We're looking among 12 crystals that contain niobium for one with a density of 6.75 g/cm³, to within 0.20 g/cm³. We work through them one by one, using LDA in VASP.

We already have the mean atomic mass for every candidate, listed below.

| candidate | structure | mean atomic mass (u) |
|---|---|---|
| TiNbN2 | P4/mmm | 42.2 |
| NaNbO3 | R3m | 32.8 |
| NbPI | P-6m2 | 83.6 |
| Ta2Nb4C3N3 | P3m1 | 67.6 |
| NbRuW2O8 | Cmmm | 57.5 |
| Hf3Nb2Ga3 | P6_3/mcm | 116.3 |
| TaNbSiC | Pmm2 | 78.5 |
| Nb2CN | Pmm2 | 53.0 |
| NbNiWMo | F-43m | 107.8 |
| TaNbB2O8 | I-4m2 | 35.3 |
| Ta3NbW2C6 | P-62m | 89.6 |
| Zr2NbRu3Si3 | Amm2 | 73.6 |

For crystals that contain niobium, a higher mean atomic mass has mostly gone with a higher density in earlier results, so that's a useful guide here.

We start with Ta2Nb4C3N3, and its density comes out at 10.51 g/cm³.

Since the result is above the target, we pick NaNbO3 with its lower mean atomic mass of 32.8 u. That gives 4.39 g/cm³.

The linear estimate from the last two results says mean atomic mass should be about 46.2 u. We take TiNbN2, with 42.2 u, the closest left, and get 7.16 g/cm³.

A straight line through the last two results puts the target at a mean atomic mass of about 40.8 u. The closest remaining candidate is TaNbB2O8, at 35.3 u, and it gives 6.76 g/cm³.

This crystal fits, and the search ends after four runs.